Task: among 13 crystals that contain magnesium, find one with an effective electron mass of 0.32 mₑ, within 0.01 mₑ. Each candidate is calculated in turn with vdW-DF-cx in SIESTA 5.4.2.

The band gap of every candidate is known from earlier calculations. Here they are.

| candidate | band gap (eV) |
|---|---|
| Mg5SeS4 (R3m) | 2.8 |
| MgHgS2 (R3m) | 0.8 |
| SrMgGe (half-Heusler) | 0.9 |
| MgGeAs2 (Pna2_1) | 0.6 |
| MgGeN2 (Pna2_1) | 2.6 |
| Mg5Zn2Se7 (Immm) | 0.4 |
| Mg2ZnHgTe4 (Cm) | 1.1 |
| Mg3Zn2CdS6 (Pm) | 2.2 |
| Mg2Cd3Hg3Te8 (P222) | 0.6 |
| Mg4ZnCdAs4 (Pm) | 0.5 |
| Mg2Cd3Te4Se (R3m) | 0.7 |
| Mg4SiSnO8 (F-43m) | 2.9 |
| Ca2MgS3 (Cc) | 3.6 |

Earlier results for crystals that contain magnesium help here. In these, the effective electron mass is mostly larger when the band gap is larger.

1. We begin with MgHgS2 and get 0.11 mₑ.
2. The value is too low. A larger band gap should help, so we try Mg5SeS4 (2.8 eV). It gives 0.24 mₑ.
3. The result is below the target. We pick a crystal with a larger band gap. This is Ca2MgS3, at 3.6 eV. It gives 0.34 mₑ.
4. Too high. Next is Mg4SiSnO8, whose band gap is smaller (2.9 eV). The result is 0.31 mₑ.

This is the crystal we were looking for.